Biaxial strain in the (010) plane and the density of Ga2SiO5 (Pnma)

Calculations with GFN1-xTB in tblite are used to find the biaxial strain in the (010) plane at which Ga2SiO5 (Pnma) attains a density of 4.273 g/cm³, to within 0.010 g/cm³. Runs can be carried out at -3, -2, -1 and 0 %, and at no other setting.

A first calculation at 0 % yields 4.207 g/cm³. The value obtained so far is too low. Since stretching a crystal usually lowers its density, the next run uses -1 %, which gives 4.273 g/cm³. The target of 4.273 g/cm³ is thereby met within the tolerance, and the search ends after two runs.